How we set the minimum direct gap of MoSeS (R3m) by changing the biaxial strain in the (0001) plane

The question was at which biaxial strain in the (0001) plane the minimum direct gap of MoSeS (R3m) would reach 1.50 eV, within 0.02 eV, and we answered it with vdW-DF calculations in SIESTA. The structures we used had already been relaxed with r2SCAN+D3(BJ), a different method from the one used here. Only the settings -1.5, -0.75, 0, +0.75 and +1.5 % are admissible for the calculations.

We started at 0 % and got 1.57 eV. That was too high, and from one run we could not tell which way to move, so we ran a second one at -1.5 %. It gave 1.73 eV. The linear estimate from the last two runs put the target at about +0.66 %, so we went to +0.75 %, the nearest available setting. That gave 1.50 eV. This result was close enough to the target of 1.50 eV, and the search ended after three runs.